To find the biaxial strain in the (001) plane at which SrCaTi2O6 (I-42m) had a density of 4.651 g/cm³, within 0.010 g/cm³, a series of PET-OMat-S calculations was run in UPET 0.3.1. The calculations were restricted to the settings -4.5, -3, -1.5 and 0 %, and no other values were accessible.

At 0 %, the first run gave 4.471 g/cm³. At this stage the result was too low. It is known that stretching a crystal usually lowers its density, so the search moved to -3 %. There the value was 4.647 g/cm³. The result lay within the tolerance of the target, so the search for 4.651 g/cm³ was complete after two runs.